Using r2SCAN in GPAW, we look for the biaxial strain in the (001) plane at which the minimum direct gap of ZrHfO4 (P-4m2) comes to 4.970 eV, with a tolerance of 0.010 eV. Only the settings -1.6, -0.8, 0, +0.8 and +1.6 % are open to us for calculations.

We start at 0 % and obtain 4.946 eV.

The value lies below the target. Since a single run does not tell us the direction, we try -0.8 % next and obtain 5.006 eV.

Settings -0.8 % and 0 % sit next to each other, and their results enclose 4.970 eV. Neither one is close enough, so the search ends without a match. The nearest result comes from 0 % (4.946 eV). Interpolating linearly between them gives about -0.32 %.